**Searching crystals that contain lanthanum for a target maximum zone-centre phonon frequency without LO shift**

We search 13 crystals that contain lanthanum for one with a maximum zone-centre phonon frequency without LO shift of 330.6 cm⁻¹, within 20.0 cm⁻¹, and calculate each candidate in turn with PET-OMat-S+D3(BJ) in UPET.

Previous calculations supply the bulk modulus for all candidates. We list them here.

```
candidate,structure,bulk modulus (GPa)
LaSc6InN8,C2/m,178.83
KLaBrN,R3m,45.03
LaInSe3,Pnma,53.43
LaClO,P4/nmm,76.26
NaLaMg4P4,P2/m,57.95
LaFe2BiO6,R3,134.31
La2Se2S,P-6m2,50.20
LaLuO3,P-6m2,107.90
LaAgSe2,P2_12_12_1,49.05
RbKLa2Se4,C2/m,34.46
La2O3,P-3m1,117.68
NaLaMg4As4,P2/m,52.33
RbKLa2S4,C2/m,39.65
```

Among crystals that contain lanthanum, a higher bulk modulus mostly goes with a higher maximum zone-centre phonon frequency without LO shift, according to earlier results. This guides which candidate we try.

We begin with RbKLa2Se4 and obtain a maximum zone-centre phonon frequency without LO shift of 166.3 cm⁻¹. We need a higher result, so we take NaLaMg4P4, with a higher bulk modulus of 57.95 GPa. The calculation gives 349.7 cm⁻¹. So this crystal is the one we look for, found after two runs.